# Dependence of the volume per atom of Mg2HfSiO6 (R3) on strain along [0001] under uniaxial stress

The target is a volume per atom of 10.407 Å³ for Mg2HfSiO6 (R3), within 0.020 Å³. The corresponding strain along [0001] under uniaxial stress is located by a sequence of PET-OMat-S calculations in UPET. The available runs are restricted to -1.2, 0, +1.2 and +2.4 %, and no intermediate settings can be computed.

At 0 %, the first calculation yields 10.264 Å³.

The current value is too low. It is known that stretching a crystal usually gives it more volume. The search therefore moves to +2.4 %, which yields 10.446 Å³.

The results at 0 % and +2.4 % lie on opposite sides of the target. At +1.2 %, between these two settings, the value is 10.355 Å³.

The search ends without a suitable setting. Although 10.407 Å³ lies between the results for the adjacent settings +1.2 % and +2.4 %, both fall outside the tolerance. The nearer result is that for +2.4 %, 10.446 Å³, and a straight line between the two reaches the target at about +1.9 %.